Goal: find the biaxial strain in its plane at which the band gap of ZrHfSe2S2 (single layer) reaches 0.759 eV, within 0.020 eV. Calculations with PBE in CP2K answer this. Possible settings: -1.5, -0.75, 0, +0.75 and +1.5 % only.

The first run, at 0 %, gives 0.705 eV. Too low, with no direction known from one run. Second run at -0.75 %: 0.609 eV. Following a straight line through the last two runs, about +0.42 % should hit the target. At +0.75 %, the nearest setting available, the result is 0.797 eV. Search ends without a match. 0.759 eV lies between the results of the neighbours 0 % and +0.75 %, yet both miss the tolerance. +0.75 % comes closest at 0.797 eV, and linear interpolation puts the target near +0.44 %.